We set out to find which biaxial strain in the (0001) plane gives AlInBiP (R3m) a density of 5.87 g/cm³, within 0.02 g/cm³, by calculating with LDA in CP2K 2026.2. The calculations can only be run at a fixed set of settings, however: -4.5, -3, -1.5 and 0 %.

The first run, at 0 %, gives 5.74 g/cm³. So far the value is too low. Since stretching a crystal usually lowers its density, the next setting to try is -3 %, which gives 6.00 g/cm³.

A straight line through the last two runs reaches the target at about -1.5 %. The nearest available setting is -1.5 %, which gives 5.87 g/cm³. This falls within the tolerance of the target, and the search ends after three runs.